Out of 15 films that contain molybdenum, we want the one with a density of states near the Fermi level of 0.73 states/eV per atom, give or take 0.02 states/eV per atom. Each candidate gets its own PBEsol run in VASP 6.6.1. Earlier calculations gave the mean nearest-neighbour distance for every candidate. The table lists them.

```
candidate      crystal structure                    film  mean nearest-neighbour distance (Å)
MoN(11-20)               WC type                   4.3 Å                                2.073
NbWMo(11-20)                P3m1                   6.7 Å                                2.681
MoAs(11-20)             P6_3/mmc                   5.0 Å                                2.449
Nb3MoCN2(100)               I4mm                  10.9 Å                                2.094
WMoN(100)                  I-4m2                   4.2 Å                                2.082
Ti5MoN6(100)                C2/m                   4.5 Å                                2.041
NbWMoSi6(100)               Fmm2                   6.8 Å                                2.558
VWMo2(001)                     –  10 Å, V at the surface                                2.521
MoP(10-10)             NiAs type                  11.1 Å                                2.388
Ta2MoCN2(010)               Amm2                   4.5 Å                                1.994
Ti2WMoC4(010)               C2/m                   7.6 Å                                2.076
VMoN2(10-10)               P-3m1                   4.8 Å                                2.010
TiMoN2(11-20)              P-6m2                   7.0 Å                                1.980
TiTaMo2(010)                Imm2                   8.9 Å                                2.625
Pd8Mo(100)                I4/mmm                   8.2 Å                                2.664
```

We look at earlier results for films that contain molybdenum. Those with a larger mean nearest-neighbour distance mostly show a higher density of states near the Fermi level. So we choose with that in mind.

We start with Pd8Mo(100). Its density of states near the Fermi level comes out at 1.21 states/eV per atom.

The value is too high, so we move to a smaller mean nearest-neighbour distance. We take Ti5MoN6(100) (2.041 Å) and get 0.73 states/eV per atom.

That is within the tolerance of the target. So we have found it, after two runs.